I looked for the pressure that brings the density of GaCuSeO (P3m1) to 5.88 g/cm³, within 0.03 g/cm³, using r2SCAN in VASP and trying one setting after another. The settings open to us are 0, 2.5, 5, 7.5 and 10 GPa, and no other values can be run.

My starting point was 0 GPa, and the result there was 5.57 g/cm³.

The value so far was too low, and since pressure raises the density, the next setting had to lie on the side that corrects this. I chose 5 GPa, which gave 5.90 g/cm³.

Since this lies within the tolerance, the search was complete after two runs.